At what pressure does AlPt (P2_13) have a mean nearest-neighbour distance of 2.5863 Å, within 0.0020 Å? SevenNet-l3i5 runs in SevenNet are used to find out. Runs are possible only at 0, 3, 6, 9 and 12 GPa.

Run one: 0 GPa, giving 2.6223 Å.

Current value: too high. It is known that pressure usually brings the atoms closer together. Accordingly, 6 GPa comes next and gives 2.5979 Å.

By a linear estimate, the target lies near 8.9 GPa. The next run uses the nearest setting, 9 GPa, and returns 2.5872 Å.

Close enough to 2.5863 Å. The search stops after three runs.